Among 14 crystals that contain mercury, we look for one with a band gap of 1.1 eV, within 0.1 eV, calculating the band gap with HSEsol in VASP for one candidate at a time. The crystal structures had been relaxed with PBEsol before these calculations.

The mean atomic mass of each candidate is already available, as the following table shows.

\begin{tabular}{lrr}
\hline
candidate & structure & mean atomic mass (u) \\
\hline
ZnHgTeSe & Pmm2 & 118 \\
HgSe & wurtzite & 140 \\
ZnHgS2 & P3m1 & 83 \\
Mg2HgTe2Se & P3m1 & 97 \\
CoHg5O6 & P3m1 & 96 \\
CdHgS2 & P-4m2 & 94 \\
CdHgTeSe & R3m & 130 \\
Hg2TeSe & P-4m2 & 152 \\
HgSe & P6\_3mc & 140 \\
Cd3Hg3Te2SeS3 & P31m & 114 \\
Ta2Hg2O7 & Fd-3m & 80 \\
Hg2SeS & P-4m2 & 128 \\
Cu2HgSnTe4 & Fmm2 & 120 \\
BaHgTe2 & R-3m & 148 \\
\hline
\end{tabular}

In earlier results for crystals that contain mercury, candidates with a higher mean atomic mass mostly had a smaller band gap, so we let the mean atomic mass steer the search. The first candidate is CoHg5O6, with a band gap of 0.0 eV. Since the value is too low, the next candidate should have a lower mean atomic mass. We chose ZnHgS2, with 83 u, and found 1.4 eV. To bring the result down, we pick a crystal with a higher mean atomic mass, namely CdHgS2 (94 u), and obtain 1.1 eV. That result lies within the tolerance, which makes this crystal the one sought. The search took three runs in total.